This search looks for the pressure at which the mean nearest-neighbour distance of Cu3SbS4 (I-42m) comes to 2.231 Å, to within 0.005 Å. PBE calculations, run in VASP 6.6.1. The grid of settings is fixed at 0, 4, 8 and 12 GPa, so every run has to use one of these.

At 4 GPa the result is 2.291 Å. As pressure usually brings the atoms closer together, a value that is too high calls for a step toward 12 GPa. That run gives 2.232 Å. The target is met within tolerance after two runs. No further runs.